# Reaching a set minimum direct gap in AlSb (zinc blende) by adjusting the pressure

At which pressure does the minimum direct gap of AlSb (zinc blende) come to 2.57 eV, within 0.05 eV? Calculations with PBE+D3(BJ) in GPAW 26.7.0 answer this. For the crystal structures, a prior relaxation with PBEsol was used. The data set covers 0, 2, 4 and 8 GPa and no intermediate settings.

A first calculation at 0 GPa yields 1.58 eV. A first run at the edge of the range gave a value that was too low. Because settings remain on one side only, 4 GPa is tried next. It gives 2.11 eV. A straight line through the last two runs reaches the target at about 7.5 GPa. The nearest available setting is 8 GPa, which gives 2.55 eV. With the target of 2.57 eV met within the tolerance, the search ends.